Which of the crystals that contain sulfur meets the minimum direct gap requirement

We calculate the minimum direct gap of 17 crystals that contain sulfur one by one with B3LYP in VASP 6.6.1 until one lands within 0.200 eV of 4.833 eV. The structures are relaxed with r2SCAN first and then used as they are.

Below, the table shows the mean atomic mass already available for all candidates.

| candidate | structure | mean atomic mass (u) |
|---|---|---|
| Cd5HgTe3S3 | P3m1 | 103.47 |
| Ca3SeS2 | P-3m1 | 43.89 |
| MgS | P6_3mc | 28.18 |
| Zn6Te3Se2S | P3m1 | 80.42 |
| Mg5HgTe3S3 | P3m1 | 66.76 |
| Pb3Te2S | I4/mmm | 151.48 |
| Hg3TeSeS | Imm2 | 140.07 |
| SnPb4Se2S3 | I4/mmm | 120.16 |
| Pb2TeS | Cm | 143.51 |
| TiPbSO2 | P4/mmm | 63.83 |
| SiS2 | I-42d | 30.74 |
| Zn8TeSe3S4 | P3m1 | 63.49 |
| BaTiSO2 | P4/mmm | 49.85 |
| Ba3SeS2 | P-3m1 | 92.51 |
| Hg2TeS | Cm | 140.21 |
| Mg2TeS | Cm | 52.07 |
| K5CuS3 | P-62m | 39.47 |

For crystals that contain sulfur, earlier results link a higher mean atomic mass to a smaller minimum direct gap in most cases, and the search follows this trend.

1. First, BaTiSO2 yields 2.117 eV.
2. To raise the value, we pick a crystal with a lower mean atomic mass, MgS at 28.18 u. It gives 5.009 eV.

This crystal meets the target of 4.833 eV, so the search ends after two runs.